## The biaxial strain in the (11-20) plane at which Mg2Zn3CdO6 (P3m1) attains a chosen minimum direct gap

The aim here is to find the biaxial strain in the (11-20) plane at which Mg2Zn3CdO6 (P3m1) has a minimum direct gap of 1.197 eV to within 0.020 eV. We address this with PBEsol in the unnamed code. Runs are available at -2.4, -1.2, 0, +1.2 and +2.4 % and at no other settings.

At 0 %, the starting point, the result is 1.318 eV. This is too high. We needed a second point to see which direction helps and chose +2.4 %, which gives 1.057 eV. A straight line through the last two runs reaches the target at about +1.1 %. The nearest available setting is +1.2 %, which gives 1.189 eV. This meets the target of 1.197 eV within the tolerance, which concludes the search.

We list the complete sequence of runs below, from first to last.

```
strain (%)  minimum direct gap (eV)
0                             1.318
2.4                           1.057
1.2                           1.189
```